# Biaxial strain in the (001) plane needed for the target volume per atom of Ga3In2As5 (Imm2)

The task is to find the biaxial strain in the (001) plane giving Ga3In2As5 (Imm2) a volume per atom of 24.617 Å³, to within 0.030 Å³. Runs are done with GFN1-xTB in tblite. The available settings are limited to 0, +1, +2 and +3 %.

The first result, at +3 %, is 25.164 Å³. The value so far is too high. Since stretching a crystal usually gives it more volume, the next run used +2 %, which gave 24.989 Å³. By a straight line through the last two points, the target lies near −0.1 %. At 0 %, the closest available, the result is 24.597 Å³. The result meets the target of 24.617 Å³ within tolerance, and the search is complete.